The goal was to find, among 9 crystals of space group I-4m2, a crystal with a bulk modulus of 59 GPa, give or take 6 GPa. Candidates were calculated one by one with PBEsol in the unnamed plane-wave code. For each candidate, the mean nearest-neighbour distance was known from previous calculations. These values are collected in the following table.

<table>
<tr><th>candidate</th><th>mean nearest-neighbour distance (Å)</th></tr>
<tr><td>AlGa2As3</td><td>2.4524</td></tr>
<tr><td>MgZn2Hg2Te5</td><td>2.7099</td></tr>
<tr><td>ZrTi2WSi4</td><td>2.5143</td></tr>
<tr><td>TiWC</td><td>2.0411</td></tr>
<tr><td>PdPtSi</td><td>2.4533</td></tr>
<tr><td>Cd5S4O</td><td>2.4288</td></tr>
<tr><td>Ga3Sb2N</td><td>2.3464</td></tr>
<tr><td>GaIn2As2P</td><td>2.5116</td></tr>
<tr><td>Ga3Sb2As</td><td>2.5640</td></tr>
</table>

Among crystals of space group I-4m2, a larger mean nearest-neighbour distance had mostly gone together with a lower bulk modulus in earlier results. The search made use of this. The calculation for PdPtSi, the first candidate, gave 207 GPa. Since the value was above the target, MgZn2Hg2Te5 was tried next, with a larger mean nearest-neighbour distance of 2.7099 Å. The result was 44 GPa. The result fell short, so a crystal with a smaller mean nearest-neighbour distance came next. Ga3Sb2As, at 2.5640 Å, gave 56 GPa. That was close enough to 59 GPa, so this crystal was the one the search had been looking for. It took three runs.